The question to be answered is which of 14 crystals of space group Imm2 has a transverse speed of sound of 3.490 km/s, within 0.100 km/s. The transverse speed of sound is calculated for one candidate at a time with PET-MAD-S 1.6 in UPET. The table below lists the mean nearest-neighbour distance of the candidates, taken from earlier calculations.

```
candidate      mean nearest-neighbour distance (Å)
Si4GePb                                       2.44
Ge2SnC3                                       2.01
GaInBSb3                                      2.53
GaInTeS2                                      2.41
Ga4InSb3P2                                    2.48
Al4GaP4N                                      2.19
Al5P4N                                        2.19
Si3GeSn2                                      2.50
ZrHf4CN4                                      2.25
ZnHg2TeS2                                     2.47
Cu2GeSe2S                                     2.31
Al2GaSb2As                                    2.54
Na3LiAgBr2Cl3                                 2.77
In5SbP4                                       2.58
```

For crystals of space group Imm2, earlier results indicate that the transverse speed of sound is mostly lower where the mean nearest-neighbour distance is larger. This trend is used in choosing the next candidate.

The first candidate is GaInTeS2, and its transverse speed of sound is found to be 1.903 km/s.

The value lies below the target. A candidate with a smaller mean nearest-neighbour distance is therefore needed, and Al4GaP4N, with 2.19 Å, is calculated, giving 4.428 km/s.

The linear estimate from the last two results is a mean nearest-neighbour distance of about 2.27 Å. Since ZrHf4CN4, at 2.25 Å, is the closest candidate remaining, it is calculated next, giving 3.443 km/s.

The crystal sought has thus been found, after three runs.